Finding the biaxial strain in the (001) plane that gives a target mean nearest-neighbour distance for GaBP2 (P-4m2)

Calculations with SevenNet-l3i5 in SevenNet 0.13.0 were used to find the biaxial strain in the (001) plane at which the mean nearest-neighbour distance of GaBP2 (P-4m2) is 2.079 Å, within 0.001 Å. The setting can only take the values 0, +1, +2 and +3 %.

The initial calculation at +1 % gives 2.072 Å. The value so far is too low. Since stretching a crystal usually moves its atoms apart, the next setting to try is +2 %, which gives 2.079 Å. That is within the tolerance of the target, so the search stops here after two runs.